# Maximum zone-centre phonon frequency without LO shift across crystals of three elements: looking for a match

Goal: among 14 crystals of three elements, one with a maximum zone-centre phonon frequency without LO shift of 704.05 cm⁻¹, within 20.00 cm⁻¹. I run PBEsol in VASP on the candidates one after the other.

I collected the mean nearest-neighbour distance of the candidates from earlier calculations:

```
candidate              mean nearest-neighbour distance (Å)
Na3BS3 (C2/c)                                        2.243
Al2CS (P-4m2)                                        2.067
Fe2PtSi (F-43m)                                      2.519
HfWC (P3m1)                                          2.172
ZrAl6W (P4/mmm)                                      2.724
AlIn3P4 (R3m)                                        2.472
Mg2CdS3 (I-4m2)                                      2.458
Sc3SnN (Pm-3m)                                       2.387
NaInSe2 (R-3m)                                       2.823
Cs2SnF6 (Fm-3m)                                      2.265
LuPtSb (half-Heusler)                                2.795
CaP2C (R-3m)                                         1.963
CuBiS2 (I-42d)                                       2.393
TeSO6 (R-3)                                          1.703
```

Earlier results for crystals of three elements show that those with a larger mean nearest-neighbour distance mostly have a lower maximum zone-centre phonon frequency without LO shift. I use this to choose the next candidate.

1. Candidate 1 is Fe2PtSi. Result: 275.50 cm⁻¹.
2. That is too low, so next is a crystal with a smaller mean nearest-neighbour distance: Al2CS, at 2.067 Å. It gives 712.59 cm⁻¹.

This is within tolerance, so the search ends here after two runs.